### Finding the share of Ga replaced by Al at which GaInN2 (P3m1) reaches a target band gap

At which share of Ga replaced by Al the band gap of GaInN2 (P3m1) comes to 0.668 eV, within 0.030 eV, is settled here by calculations with rSCAN in VASP 6.6.1. All calculations start from structures relaxed earlier with PBEsol. Within this work, runs are possible at 0, 33.3, 66.7 and 100 % and at no other settings.

A first run is made at 66.7 % and gives 1.193 eV. The value is too high. Which way to move is not yet known from one run, so 33.3 % is tried next and gives 0.964 eV. The direction was right but the step too small, so the run continues further at 0 %, which yields 0.689 eV. Here the tolerance is met, and the search stops after three runs in total.

For reference, every run discussed in this section is collected in the following table in chronological order.

| share replaced (%) | band gap (eV) |
|---|---|
| 66.7 | 1.193 |
| 33.3 | 0.964 |
| 0 | 0.689 |